Tuning the in-plane stress of TaIrGe (half-Heusler) by varying the biaxial strain in the (110) plane

At which biaxial strain in the (110) plane does the in-plane stress of TaIrGe (half-Heusler) come to −3.54 GPa, within 0.80 GPa? We answered this with SCAN+rVV10 calculations in VASP. Only -2, -1, +1 and +2 % are available as settings for the runs.

We started at +1 %. This gives 3.75 GPa.

The current result is too high. Because more stretching needs more tensile stress, the search moved to −1 %, which gave −3.97 GPa.

The target was −3.54 GPa, and this result is within the tolerance. The search ended after two runs.